### Share of Al replaced by In as a control on the band gap of AlSb (zinc blende)

We ask at which share of Al replaced by In the band gap of AlSb (zinc blende) reaches 1.8 eV, within 0.1 eV, and answer this with HSE06 calculations in VASP 6.6.1. The geometries were taken from an earlier relaxation with PBEsol. Calculations are available only at the following settings: 0, 25, 50, 75 and 100 %.

The search opens with a run at 25 %, which gives 1.6 eV. The value is too low, but with only one point the direction is unclear. A run at 0 % gives 1.9 eV. This meets the target: at 0 %, the value is 1.9 eV, close enough to 1.8 eV. The search took two runs.